The question was which of 12 crystals that contain potassium had a density of 4.9 g/cm³, within 0.1 g/cm³. It was answered by PET-OMat-S+D3(BJ) calculations in UPET 0.3.1, one candidate after another.

The table below gives the known mean atomic mass of each candidate.

```
candidate                 mean atomic mass (u)
K2AlInTe4 (I-42m)                        91.30
K4PbSeC (R3m)                            64.94
KSrCO3F (P-6m2)                          29.39
RbKLa2Te4 (C2/m)                        114.10
KLaBrN (R3m)                             67.98
KNiF3 (cubic perovskite)                 30.96
RbKLa2Se4 (C2/m)                         89.78
K4Mg3NiF12 (Im-3m)                       25.80
K3Li3AsP (R3m)                           30.50
K3Cr2CuO8 (P-3m1)                        29.49
K8SnPbI12 (P2/m)                         98.25
RbKMn2F6 (Fm-3m)                         34.84
```

Candidates were chosen using a trend seen in earlier results for crystals that contain potassium, where a higher mean atomic mass mostly came with a higher density.

1. The first calculation, for RbKLa2Se4, gave a density of 4.6 g/cm³.
2. This was too low, so a crystal with a higher mean atomic mass came next: K8SnPbI12, with a mean atomic mass of 98.25 u. It gave 4.1 g/cm³.
3. The result for K8SnPbI12 moved away from the target, against the rule of thumb, so the mean atomic mass was not all that mattered. The search continued. Being too low, this pointed to a crystal with a higher mean atomic mass. The choice was RbKLa2Te4, with 114.10 u, and it gave 4.9 g/cm³.

This crystal satisfied the target within the tolerance, and no further candidates were checked.